### Search over pressure for a target maximum zone-centre phonon frequency without LO shift in TiPt (CsCl type)

Sought here is the pressure that gives TiPt (CsCl type) a maximum zone-centre phonon frequency without LO shift of 163 cm⁻¹ within 1 cm⁻¹. The values come from PBEsol in GPAW. At settings other than 0, 3, 6 and 9 GPa, no runs can be done.

A first calculation at 0 GPa returns 154 cm⁻¹.

Too low: that was the outcome of the first run, made at the end of the available range. With the search now confined to one side, 6 GPa is tried next and gives 171 cm⁻¹.

From the last two results, a straight line suggests roughly 3.2 GPa. The nearest choice is 3 GPa, which gives 163 cm⁻¹.

That meets the target of 163 cm⁻¹: 3 GPa, with 163 cm⁻¹, after three runs.